Matching a set band gap within a group of crystals that contain lutetium

Among 12 crystals that contain lutetium, one with a band gap of 3.034 eV (tolerance 0.100 eV) is sought. Each candidate is calculated in turn with HSE06@PBE in GPAW. Before these calculations, the structures were relaxed using PBE.

Already available for all candidates is the mean atomic mass:

```
candidate   structure  mean atomic mass (u)
LaLuNb2O8          C2                    52
Lu2GaInO6       P-6m2                    63
LaLuS3           P3m1                    82
LuNbO4           P2_1                    55
BaCaLuAsO6   P4_2/mmc                    52
LaLuGa2O6      P4/mmm                    55
CsRbLu2Se4       C2/m                   111
Lu3NbO7          Cmcm                    66
LuAlSi2O7        C2/m                    34
LaLuCl2O2        Imma                    69
CsRbLu2Se4        P-1                   111
Rb2LaLuS4        C2/m                    77
```

Earlier results for crystals that contain lutetium show that those with a higher mean atomic mass mostly have a smaller band gap. This guides the choice. For LuNbO4, tried first, the band gap comes out at 4.928 eV. Too high. Next is LaLuS3, whose mean atomic mass is higher (82 u). Result: 3.033 eV. LaLuS3 gives 3.033 eV and meets the target. Total: two runs.